**Tuning the strain normal to the plane of ZnGeN2 (R-3m) through the biaxial strain in the (0001) plane**

In this section I look for the biaxial strain in the (0001) plane that brings the strain normal to the plane of ZnGeN2 (R-3m) to 0.31 %, within 0.04 %, with calculations done in Quantum ESPRESSO at the PBEsol level. Only the settings -1, -0.5, +0.5 and +1 % were available for the runs.

Starting at −1 %, the calculation returns 0.45 %. Physics gives a clear hint here: a crystal that is stretched in a plane usually gets thinner across it. With the value too high, the next setting to try was +0.5 %, and it produced −0.22 %. From a linear estimate based on the last two runs, the target should be reached at about −0.69 %. Running at the nearest available setting, −0.5 %, gives 0.23 %. Neither −1 % nor −0.5 % meets the tolerance, although the target of 0.31 % lies between their results and the two settings are neighbours. The closest result is 0.23 %, from −0.5 %. Drawing a straight line between both results gives about −0.68 % for the target.